The task is to find the biaxial strain in the (001) plane at which LiGa2Pd (Heusler) has a density of 7.382 g/cm³, allowing a deviation of 0.006 g/cm³. To do so, we perform calculations with PBEsol in VASP. It should be kept in mind that runs are possible at 0, +0.8, +1.6 and +2.4 % and at no other settings.

Our starting point is +2.4 %, which gives 7.369 g/cm³. Our result is too low, and we use what is known to decide the next step. As stretching a crystal usually lowers its density, the appropriate setting is +0.8 %. With it we obtain 7.431 g/cm³. The target lies between the results at +0.8 % and +2.4 %, so we next try +1.6 %, which lies between them. It gives 7.398 g/cm³. No available setting gives a result within the tolerance. The neighbouring settings +1.6 % and +2.4 % give results on either side of the target of 7.382 g/cm³, yet both miss it. Of these, +2.4 % comes closest, with 7.369 g/cm³. Interpolating linearly between them, we would expect the target at about +2.04 %.

All of the calculations described above are gathered below, listed in the order in which they were made.

```
strain (%)  density (g/cm³)
2.4                   7.369
0.8                   7.431
1.6                   7.398
```